**Searching crystals of space group Cmm2 for a chosen volume per atom**

The question is which of 8 crystals of space group Cmm2 has a volume per atom of 11.09 Å³, within 0.70 Å³. The volume per atom is calculated for one candidate at a time with MACE-MPA-0 in MACE. The following table lists each candidate with its mean atomic mass.

| candidate | mean atomic mass (u) |
|---|---|
| HfSi2GeO8 | 36.3 |
| TaAu3Te2S2 | 136.4 |
| Zn3CdSe2S2 | 66.3 |
| CdHg3Te2S2 | 129.2 |
| Al7CoCu4Ir4 | 79.4 |
| SrCaZn5Ni5 | 62.3 |
| Hf2VMoO8 | 52.7 |
| Hf2TiNbS8 | 62.9 |

Earlier results for crystals of space group Cmm2 show a trend. Those with a higher mean atomic mass mostly have a larger volume per atom. This guides the choice of candidate. The search starts with TaAu3Te2S2. The result is 28.44 Å³. The target is lower. Hence Hf2VMoO8 is tried, whose mean atomic mass is lower at 52.7 u. Its value is 12.13 Å³. If the last two results are joined by a straight line, the target corresponds to a mean atomic mass of roughly 47.4 u. Among those not yet calculated, HfSi2GeO8 (36.3 u) is nearest, and the result is 9.49 Å³. No match was found. For the wanted crystal, the mean atomic mass should lie between 36.3 u and 52.7 u. This follows from the results so far and from the rule that guided the search. No candidate left untried falls between these values. The result nearest to this range was that of Hf2VMoO8, at 12.13 Å³.